The aim is to find, among 11 sulfur-doped crystals, a crystal whose maximum gap near the Fermi level is 1.593 eV within 0.080 eV. Each candidate is calculated in turn with GFN1-xTB in tblite. The following values of distance to the site's neighbours for the candidates come from earlier calculations.

| candidate | crystal structure | defect | mean distance to neighbours (Å) |
|---|---|---|---|
| B3AsP2 | Imm2 | S-doped, cell of 30 atoms | 2.0229 |
| BP | zinc blende | S-doped, cell of 32 atoms | 2.0269 |
| BN | wurtzite | S-doped, cell of 36 atoms | 1.7678 |
| WMo3TeSe7 | Cm | S-doped, cell of 24 atoms | 2.4637 |
| CuCl | zinc blende | S-doped, cell of 32 atoms | 2.2735 |
| BAs | zinc blende | S-doped, cell of 32 atoms | 2.0096 |
| B6AsP5 | Cm | S-doped, cell of 36 atoms | 2.0156 |
| Si3N4 | I-43d | S-doped, cell of 28 atoms | 2.1956 |
| ZrSe2 | Pca2_1 | S-doped, cell of 24 atoms | 2.7235 |
| B3PN2 | Cm | S-doped, cell of 36 atoms | 1.9195 |
| WSe2 | P6_3/mmc | S-doped, cell of 24 atoms | 2.4220 |

Among sulfur-doped crystals, a larger distance to the site's neighbours mostly goes with a smaller maximum gap near the Fermi level, according to earlier results. The choice of candidate follows this.

The search starts with S-doped WMo3TeSe7, which gives 0.970 eV.

Too low, so the search moves to a smaller distance to the site's neighbours. S-doped WSe2, at 2.4220 Å, gives 1.343 eV.

The result is too low. Next is S-doped Si3N4, whose distance to the site's neighbours is smaller at 2.1956 Å, and it gives 3.066 eV.

The result is too high. Next is S-doped CuCl, whose distance to the site's neighbours is larger at 2.2735 Å, and it gives 1.619 eV.

S-doped CuCl gives 1.619 eV, close enough to 1.593 eV, after four runs in all.